This memo describes a search among 13 films with (10-10) faces that contain sulfur for one with an ionisation energy of 6.7 eV, within 0.1 eV. Candidates are calculated one by one with PBEsol in GPAW 26.7.0.

Earlier calculations provide the band gap for each candidate. These values are given in the following table.

| candidate | crystal structure | film | band gap (eV) |
|---|---|---|---|
| LiGaS2(10-10) | P-3m1 | 15.3 Å | 1.3 |
| Al2S3(10-10) | R-3c | 5.2 Å | 2.9 |
| CdHgS2(10-10) | P6_3mc | 7.2 Å | 0.8 |
| Pb6SeS5(10-10) | P-3m1 | 3.6 Å | 0.8 |
| CdPb2SeS2(10-10) | P-3m1 | 7.1 Å | 1.0 |
| Zn2TeS(10-10) | – | 7 Å, S at the surface | 1.8 |
| Zn3SeS2(10-10) | – | 10 Å, Se at the surface | 1.8 |
| CdS(10-10) | wurtzite | 7.2 Å | 1.6 |
| Al6SeC3S2(10-10) | P31m | 15.5 Å | 1.5 |
| GaInS3(10-10) | R32 | 7.4 Å | 1.4 |
| PbSnS2(10-10) | R-3m | 4.8 Å | 0.9 |
| Cd3Se2S(10-10) | – | 11 Å, S at the surface | 1.2 |
| Pb3SeS2(10-10) | P-3m1 | 3.7 Å | 0.7 |

For films with (10-10) faces that contain sulfur, earlier results indicate that the ionisation energy is mostly higher where the band gap is larger. This trend is used to select the next candidate.

A first calculation, for Zn3SeS2(10-10), gives 5.5 eV.

Since the result falls short of the target, the next candidate should have a larger band gap. This is Al2S3(10-10) (2.9 eV), which gives 6.7 eV.

This crystal meets the target of 6.7 eV within the tolerance and is the one sought.